With r2SCAN in GPAW, the density of states near the Fermi level of 13 crystals that contain niobium is calculated in turn to find one within 0.030 states/eV per atom of 0.314 states/eV per atom. For each candidate, the mean nearest-neighbour distance is known from earlier calculations:

```
candidate           mean nearest-neighbour distance (Å)
TaNb2CN2 (P-3m1)                                 2.1842
NbAlRhRu (P4mm)                                  2.6193
NbCu (P4/mmm)                                    2.7516
NbO (Pm-3m)                                      2.1060
HfNb2CN2 (P3m1)                                  2.2224
Ti3NbSi2Ge2 (Pmmm)                               2.6059
NbMoSi2Ge2 (F222)                                2.5605
Nb3Al (Pm-3n)                                    2.6684
KLaNb2O6 (I-42m)                                 2.1527
Ti2NbN3 (Immm)                                   2.1226
TiNb2Ru3 (P4/mmm)                                2.6958
Nb3AlPtW3 (R3)                                   2.5953
ZrNbSiC (R3m)                                    2.3590
```

The choice is guided by earlier results for crystals that contain niobium: where the mean nearest-neighbour distance is larger, the density of states near the Fermi level is mostly higher as well. The first candidate is Ti2NbN3, with a density of states near the Fermi level of 0.405 states/eV per atom. This is above the target. A candidate with a smaller mean nearest-neighbour distance should help, and NbO has one, at 2.1060 Å. Its result is 0.331 states/eV per atom. This crystal is the one looked for, found after two runs.